At which share of Se replaced by S does the lattice parameter b of GaSe (single layer) reach 22.454 Å, within 0.040 Å? Calculations with PBE in GPAW answer this. Calculations can be run at 0, 16.7, 66.7, 83.3 and 100 % and at no other settings.

The search starts at 83.3 % with a result of 21.894 Å. The value is too low. With only one run the direction is unknown, so the next run probes 16.7 % and gives 22.336 Å. Since the last step fell short, the next run goes on to 0 % and gives 22.460 Å. The result lies within the tolerance of the target, and the search stops after three runs. An exact value of 22.454 Å would lie at about 0.8 %, by interpolation.

All runs from the steps above are collected here in the order of execution.

| share replaced (%) | b (Å) |
|---|---|
| 83.3 | 21.894 |
| 16.7 | 22.336 |
| 0 | 22.460 |